This section follows a search through 13 crystals of three elements for an elastic constant C12 of 72 GPa, with a tolerance of 4 GPa, where each candidate was calculated in turn with CHGNet 0.3.0 in the chgnet package.

Previous calculations supply the volume per atom for all candidates, listed in the table that follows.

| candidate | volume per atom (Å³) |
|---|---|
| CdNiO2 (R-3m) | 11.491 |
| AlFeO3 (R3c) | 9.609 |
| Zn2SeS (P-4m2) | 21.793 |
| LiGa2Pd (Heusler) | 14.938 |
| AlInP2 (P3m1) | 23.097 |
| HfSO (P2_13) | 15.449 |
| ScFe3O6 (R3) | 10.990 |
| GaAlAs2 (P-4m2) | 23.706 |
| Hg2SeS (P-4m2) | 28.657 |
| Ca3PbO (Pm-3m) | 23.422 |
| Bi2SO2 (I4/mmm) | 18.172 |
| Mg2Cd3Te5 (I-4m2) | 35.469 |
| PbZrO3 (cubic perovskite) | 14.934 |

Since earlier results for crystals of three elements mostly pair a larger volume per atom with a lower elastic constant C12, candidates were chosen with this in mind.

1. The first calculation, for PbZrO3, gives an elastic constant C12 of 127 GPa.
2. Since the result lies above the target, the next candidate has a larger volume per atom. It is GaAlAs2, at 23.706 Å³, and it gives 47 GPa.
3. From a straight line through the last two results, the target should lie at a volume per atom of about 20.965 Å³. Among the remaining crystals, Zn2SeS, at 21.793 Å³, is closest and gives 22 GPa.
4. The value for Zn2SeS runs counter to the rule of thumb and moves away from the target, so the volume per atom alone does not settle the matter, and the search continues. Being too low, the result leads to LiGa2Pd, a candidate with a smaller volume per atom of 14.938 Å³. Its calculation gives 73 GPa.

This is the crystal that was sought, and the search ends here.